For Al2Ga2SbAs3 (R3m), the question is which thickness of a film with (11-20) faces yields an ionisation energy of 5.43 eV within 0.02 eV. Calculations with LDA, carried out in CP2K, provide the answer. Structural relaxation had been carried out beforehand with PBE, and these structures were used without change. Calculations are available only at the following settings: 4.2, 6.2, 8.3 and 10.4 Å.

A first calculation at 10.4 Å gives a value of 5.04 eV.

A value that is too low at the very end of the range leaves only one direction open. The search accordingly moves to 8.3 Å, where the result is 5.11 eV.

The direction was correct, though the step was not large enough. At 6.2 Å, further on, the value is 5.17 eV.

The last step went in the right direction but not far enough, so the next run goes further, to 4.2 Å. It gives 5.43 eV.

The value falls within the tolerance, and the search stops here, having used four runs.